# Controlling the mean nearest-neighbour distance of NbW2CN2 (P-6m2) through the biaxial strain in the (0001) plane

To determine the biaxial strain in the (0001) plane at which NbW2CN2 (P-6m2) attains a mean nearest-neighbour distance of 2.164 Å, within 0.001 Å, a series of PBEsol calculations was carried out in VASP. Only the settings -2.4, -1.6, -0.8 and 0 % can be examined, as the runs are restricted to these values.

Starting at 0 %, the calculation gives 2.186 Å. Because stretching a crystal usually moves its atoms apart, a result that is too high points to the side of the range where -0.8 % lies, and the run at that setting gave 2.179 Å. According to a linear estimate from the last two runs, the target lies near -2.51 %. At -2.4 %, the nearest setting available, the calculation yields 2.165 Å. That result falls within the tolerance, which brought the search to an end.

The complete series of runs, in the order in which it was carried out, is given in the following table.

```
strain (%)  mean nearest-neighbour distance (Å)
0                                         2.186
-0.8                                      2.179
-2.4                                      2.165
```